# Determination of the shear strain between [001] and [100] that yields a target mean nearest-neighbour distance in CoNiSi4 (P4/nmm)

Using GPAW at the PBEsol level, we search for the shear strain between [001] and [100] at which the mean nearest-neighbour distance of CoNiSi4 (P4/nmm) equals 2.297 Å within 0.001 Å. Calculations could be carried out only at 0, +1.8, +3.6 and +5.4 %.

The first run, at +3.6 %, gives 2.283 Å. Because the value is too low and one run alone does not reveal which way to proceed, a second calculation at +5.4 % is carried out. It returns 2.276 Å. The straight line through the preceding two runs meets the target at roughly 0.0 %. At the nearest available setting, 0 %, the result is 2.297 Å. This falls within the tolerance, and the search is accordingly concluded.